Screening crystals of space group P4/nmm that contain tellurium for a set value of band gap

This search runs through 8 crystals of space group P4/nmm that contain tellurium to find a band gap of 3.08 eV, allowing 0.10 eV. Calculations with r2SCAN in GPAW are done for one crystal at a time. The mean atomic mass of each candidate is already known and is listed below.

\begin{tabular}{lr}
\hline
candidate & mean atomic mass (u) \\
\hline
Cd2TeSe & 107.8 \\
CuPbTe2 & 131.5 \\
CsNaTe & 94.5 \\
BaCuTe2 & 114.0 \\
KNaTe & 63.2 \\
KCuTe & 76.7 \\
KLiTe & 57.9 \\
Pb2TeS & 143.5 \\
\hline
\end{tabular}

Previous results for crystals of space group P4/nmm that contain tellurium relate the two properties. Those with a higher mean atomic mass mostly have a smaller band gap, and this directs the choice.

The search starts with BaCuTe2, which gives 0.00 eV. The value lies below the target. Next comes KNaTe, which has a lower mean atomic mass, namely 63.2 u, and gives 2.61 eV. A value below the target calls for a lower mean atomic mass. The choice is KLiTe, whose mean atomic mass is 57.9 u, and its result is 3.11 eV. This crystal fulfils the condition. The search ends after three runs.